Which of 11 crystals of space group P-3m1 has a transverse speed of sound of 4.700 km/s, within 0.100 km/s? I calculate the transverse speed of sound with HSE06 in the unnamed plane-wave code, one candidate at a time.

From earlier calculations I already have the mean nearest-neighbour distance for every candidate:

```
candidate   mean nearest-neighbour distance (Å)
ZrTaC2                                     2.27
Y3Mg2Al                                    3.21
BaSrO2                                     2.64
BaCaLi2Bi2                                 3.06
Al3Co2                                     2.39
ZrNbC2                                     2.27
AlGa2Co2                                   2.40
VMo3N4                                     2.12
TiMo3N4                                    2.14
La2Se3                                     3.00
TaMo3N4                                    2.15
```

Earlier results for crystals of space group P-3m1 show that those with a larger mean nearest-neighbour distance mostly have a smaller value of transverse speed of sound. I use this to choose the next candidate.

I start with ZrTaC2, which gives 4.593 km/s. Since this falls short, the next candidate should have a smaller mean nearest-neighbour distance. I choose TaMo3N4, at 2.15 Å, and get 4.764 km/s. With this crystal the search is complete after two runs.